Suppose we want the volume per atom of Cu (fcc) to be 12.102 Å³, within 0.040 Å³. At which biaxial strain in the (110) plane does this happen? We find out through calculations with PBE, run in Quantum ESPRESSO. Only -3, -1.5, 0, +1.5 and +3 % are available as settings for the runs, and any answer must be chosen from among them.

The first run is made at 0 % and gives a value of 11.851 Å³. Because the current value is too low, we need to push it the other way. Here a basic physical fact helps: stretching a crystal usually gives it more volume. Following it, we choose +1.5 % and obtain 12.097 Å³. The result lies within the tolerance, which means the search is finished. Reaching 12.102 Å³ took two runs.